Calculations with PET-OMAD-S in UPET 0.3.1 were used to determine the pressure for which WPb2 (P6_222) reaches a density of 15.37 g/cm³, within 0.01 g/cm³. The available runs are restricted to 0, 0.5, 1 and 1.5 GPa, and intermediate settings were not computed.

A first calculation at 0 GPa yields 15.24 g/cm³. So far the result is too low. Because pressure raises the density, the search continued with 0.5 GPa and obtained 15.30 g/cm³. By a linear estimate from the last two results the target lies near 1.08 GPa, so the next run was at 1 GPa, the closest available, giving 15.37 g/cm³. The result falls within the tolerance, so no further runs are needed. In total the search took three runs.